We want to find, among 16 crystals that contain sulfur, a crystal with a band gap of 1.2 eV, allowing 0.1 eV either way. The band gap is calculated for one candidate after another with PBEsol+D3(BJ) in GPAW 26.7.0. Before these calculations, the crystal structures had been relaxed with a different method, PBEsol.

Here is the mean atomic mass of each candidate, known before the search begins.

| candidate | mean atomic mass (u) |
|---|---|
| ZnS (P6_3mc) | 49 |
| ZnHgSeS (P3m1) | 94 |
| RbBiS2 (R-3m) | 90 |
| AlGaS3 (R-3c) | 39 |
| SiS2 (I-42d) | 31 |
| Hg10TeSe8S (Cm) | 140 |
| Cd3SnS4 (Cmmm) | 73 |
| MgZnSeS (P3m1) | 50 |
| AlGaCdS4 (I-4) | 48 |
| Na2ZnS2 (Ibam) | 35 |
| AuSbS2 (P3m1) | 96 |
| KHS (Pmc2_1) | 24 |
| Mg10TeSe8S (Cm) | 52 |
| ZnSiS3 (Cc) | 38 |
| Cu2SnS3 (Cm) | 57 |
| K4SeS (R-3m) | 45 |

A useful pattern from earlier results: among crystals that contain sulfur, a higher mean atomic mass mostly comes with a smaller band gap. We will use this as a guide. The first candidate is Cd3SnS4, and its band gap comes out as 0.0 eV. Since the value falls short, we look for a lower mean atomic mass. AlGaS3 has 39 u, and its result is 1.2 eV. This is within the tolerance of the target, so this crystal is the one we were looking for.